### Screening crystals with the fluorite structure that contain hydrogen for a chosen elastic constant C11

We have 8 crystals with the fluorite structure that contain hydrogen, and we want the one whose elastic constant C11 comes to 49.92 GPa, give or take 6.00 GPa. Each candidate gets its own PET-OMAD-S calculation in UPET. We start from what earlier calculations tell us about the mean nearest-neighbour distance of each candidate:

```
candidate  mean nearest-neighbour distance (Å)
CaH2                                     2.316
BaH2                                     2.701
ScH2                                     2.046
SrH2                                     2.505
NbH2                                     1.956
LaH2                                     2.422
LuH2                                     2.152
VH2                                      1.802
```

Among crystals with the fluorite structure that contain hydrogen, earlier results show that a larger mean nearest-neighbour distance mostly comes with a lower elastic constant C11. This guides which candidate we try next. We start with ScH2, and its elastic constant C11 comes out as 154.55 GPa. The result exceeds the target. The next choice, LaH2, has a larger mean nearest-neighbour distance of 2.422 Å and gives 47.66 GPa. This is the crystal we were looking for, so the search ends here.